Finding the biaxial strain in the (0001) plane at which NbCrSiC (R3m) reaches a target volume per atom

This section seeks the biaxial strain in the (0001) plane that brings the volume per atom of NbCrSiC (R3m) to 12.094 Å³, within 0.020 Å³. The calculations are done with PBEsol in VASP. Only the settings -2.4, -1.6, -0.8 and 0 % were available for the runs.

The first run, at 0 %, gives 12.190 Å³. It is known that stretching a crystal usually gives it more volume. With the present value too high, the next run therefore uses −1.6 %, which yields 11.966 Å³. Drawing a straight line through the last two results puts the target at about −0.69 %, so the next run is at −0.8 %, the nearest setting available. It gives 12.080 Å³. With this value inside the tolerance, the search is complete after three runs.